This section asks which of 12 crystals that contain nitrogen reaches a minimum direct gap of 2.687 eV, to within 0.070 eV. Candidates are calculated one by one with revTPSS in VASP. The crystal structures had been relaxed with PBE before these calculations. The following table lists the mean atomic mass, which is known for every candidate.

| candidate | structure | mean atomic mass (u) |
|---|---|---|
| GaAl3N4 | P3m1 | 25.84 |
| Mg3Al2N4 | C2/c | 20.32 |
| Mg3Ga2N4 | C2/c | 29.82 |
| ScAl2BN4 | Pm | 20.72 |
| Mg3In2N4 | C2/c | 39.84 |
| ScGa2B3N6 | P3m1 | 25.07 |
| Ti3Si3N8 | Pm | 24.28 |
| Sc3Al4InN8 | R-3m | 29.35 |
| YSc4B2N7 | Cm | 27.74 |
| ScAlGa2N4 | Pm | 33.43 |
| Ge2SiN4 | I-42d | 32.77 |
| Ge5SnN8 | I-4 | 42.42 |

Earlier results for crystals that contain nitrogen point to a relation between mean atomic mass and minimum direct gap. A higher mean atomic mass mostly comes with a smaller minimum direct gap. The search is guided by this relation. The search starts with Ge2SiN4, which gives 2.507 eV. Being below the target, this calls for a candidate with a lower mean atomic mass. Mg3Ga2N4, at 29.82 u, gives 1.332 eV. With Mg3Ga2N4, the search moved away from the target despite the rule of thumb. The mean atomic mass is only part of the picture. Since the result is too low, Mg3Al2N4 is chosen next for its lower mean atomic mass of 20.32 u. It yields 2.670 eV. The result meets the target of 2.687 eV within the tolerance. This crystal is the one sought, and the search ends after three runs.